## Setting the uniaxial stress of Si5Ge5Sn2C2 (R3m) by means of the strain along [0001] under uniaxial stress

At what strain along [0001] under uniaxial stress does the uniaxial stress of Si5Ge5Sn2C2 (R3m) come to 3.40 GPa, within 0.30 GPa? Calculations with PET-MAD-S 1.6 in UPET provide the answer. Only a fixed set of settings could be run, namely -2, -1, +1 and +2 %.

A first run at -2 % resulted in -3.29 GPa. The last result was too low, and because more stretching needs more tensile stress, the following run used +1 %. It returned 1.81 GPa.

A linear estimate from the last two results puts the target near +1.9 %. I used the closest available setting, +2 %, which gave 3.48 GPa. This falls within the tolerance, and the search was complete.